Which of the films that contain nitrogen reaches the wanted ionisation energy

The question here is which of 14 films that contain nitrogen has an ionisation energy of 3.88 eV, within 0.08 eV. The ionisation energy is calculated for one candidate at a time with r2SCAN in VASP.

The table below lists the mean nearest-neighbour distance of each candidate, as known from earlier calculations.

| candidate | crystal structure | film | mean nearest-neighbour distance (Å) |
|---|---|---|---|
| Al2Ga3SbAs3N3(10-10) | P31m | 15.4 Å | 2.112 |
| Sc2AlIn3N6(010) | C2/m | 14.4 Å | 2.151 |
| Al2AsN(010) | Cm | 3.6 Å | 1.945 |
| YSc2InN4(100) | I4/mmm | 11.6 Å | 2.261 |
| ScAlN2(11-20) | P3m1 | 8.3 Å | 1.901 |
| LiSi2N3(110) | Cmc2_1 | 9.2 Å | 1.736 |
| CdSiSbN(11-20) | P3m1 | 7.8 Å | 2.020 |
| YN(110) | rock salt | 6.9 Å | 2.232 |
| InN(110) | zinc blende | 10.6 Å | 2.125 |
| ZnSiN2(11-20) | P3m1 | 6.1 Å | 1.747 |
| B2PN(11-20) | R3m | 7.2 Å | 1.632 |
| Sc3InN4(100) | I4/mmm | 4.5 Å | 2.170 |
| AlGa2N3(100) | Cmc2_1 | 14.2 Å | 1.886 |
| ScIn2N3(100) | Cmc2_1 | 10.7 Å | 2.095 |

For films that contain nitrogen, a larger mean nearest-neighbour distance has mostly been found together with a lower ionisation energy in earlier results. The search uses this to decide which candidate to calculate next.

Beginning with AlGa2N3(100), the workflow obtains an ionisation energy of 6.15 eV. Since the result lies above the target, a crystal with a larger mean nearest-neighbour distance is taken next: YSc2InN4(100), at 2.261 Å, which gives 3.87 eV. With this value the crystal meets the requirement, and no further candidates need to be calculated.